This search looks for the pressure that gives RbBr (rock salt) a lattice parameter a of 6.7115 Å, within 0.0200 Å. Each run is a calculation with rSCAN in GPAW. Runs were possible at a fixed set of values, namely 0, 1.5, 3 and 4.5 GPa.

The search begins at 0 GPa, which gives 6.9195 Å. So far the value is too high. Physics tells us that pressure usually shortens the lattice parameters. That points the search toward 1.5 GPa. The run there gives 6.7211 Å. The value falls within the tolerance. With two runs, the search is complete.